Screening crystals of four elements for a prescribed Young's modulus

Among 11 crystals of four elements, we seek one with a Young's modulus of 30 GPa within 7 GPa. The Young's modulus is calculated for one candidate at a time with SevenNet-0+D3(BJ) in SevenNet 0.13.0. The following table gives the volume per atom of the candidates, taken from previous calculations.

```
candidate,structure,volume per atom (Å³)
Cs3Na3Br2O2,Fmmm,28.726
WMo3Se2S6,Imm2,17.862
Y4Zr3HfO14,R-3m,13.245
GeSn3Se7S,Pm,24.447
NaLiMn2O4,Pmm2,10.325
In4SiGe3O14,R-3m,10.510
MgZnCd2O4,P3m1,14.237
KLaSn2O6,Amm2,13.575
Y2ScInN4,R3m,13.157
AlGa2InO6,P-3m1,10.789
Al2Ga2SbAs3,R3m,24.277
```

For crystals of four elements, prior data suggest that the volume per atom and the Young's modulus move in opposite directions: a larger volume per atom mostly coincides with a lower Young's modulus. This relation is used to guide the search.

Calculation of the Young's modulus of NaLiMn2O4, the first candidate, gives 101 GPa. The value lies above the target. The next candidate, WMo3Se2S6, has a larger volume per atom of 17.862 Å³ and gives 69 GPa. From a straight line through the last two results, a volume per atom of about 27.048 Å³ is expected to meet the target. The remaining candidate nearest to this is Cs3Na3Br2O2, at 28.726 Å³, giving 34 GPa. This identifies the crystal sought, and no further candidates need to be examined.